For AlIn2N3 (Cmc2_1), we search for the strain along [010] under uniaxial stress that gives a mean nearest-neighbour distance of 2.003 Å within 0.001 Å. The runs use RPBE in SIESTA 5.4.2. Calculations are available only at -3, -2, -1 and 0 %.

A first run at -2 % yields 2.007 Å.

The current result is too high. It is known that stretching a crystal usually moves its atoms apart. The search therefore moves to -3 %, which gives 2.003 Å.

The result lies within the tolerance. The search ends after two runs.